To find which of 10 crystals of three elements came to a mean nearest-neighbour distance of 2.248 Å, within 0.020 Å, candidates were calculated singly in GPAW with r2SCAN+D3(BJ).

The mean atomic mass was already known for each candidate and is listed below.

| candidate | structure | mean atomic mass (u) |
|---|---|---|
| Ca2BrCl3 | P3m1 | 44.4 |
| HfNb2Te6 | P-31m | 125.5 |
| TaNbS4 | P-6m2 | 67.0 |
| Mg2SbI | R3m | 74.3 |
| Al2TeSe | P6_3mc | 65.1 |
| BiSeI | Pnma | 138.3 |
| Mg3BeC2 | Pn-3m | 17.7 |
| LiPSe2 | Cc | 49.0 |
| AlB3N4 | P-6m2 | 14.4 |
| Ga8Te3Se5 | P3m1 | 83.5 |

The choice of candidates followed earlier results for crystals of three elements, in which a higher mean atomic mass mostly came with a larger mean nearest-neighbour distance.

The calculation for LiPSe2, the starting candidate, gave 2.375 Å. The value lay above the target, so Ca2BrCl3, with a lower mean atomic mass (44.4 u), followed. It gave 2.768 Å. For Ca2BrCl3, the result departed from the target in spite of its mean atomic mass, so the rule of thumb did not fully hold. Since the value exceeded the target, the next candidate was AlB3N4, with a lower mean atomic mass of 14.4 u. Its result was 1.558 Å. A linear estimate from the last two results placed the target near a mean atomic mass of 31.5 u. The closest candidate left was Mg3BeC2, with 17.7 u, which gave 2.244 Å. With this result the crystal sought was found, and no further candidates were calculated.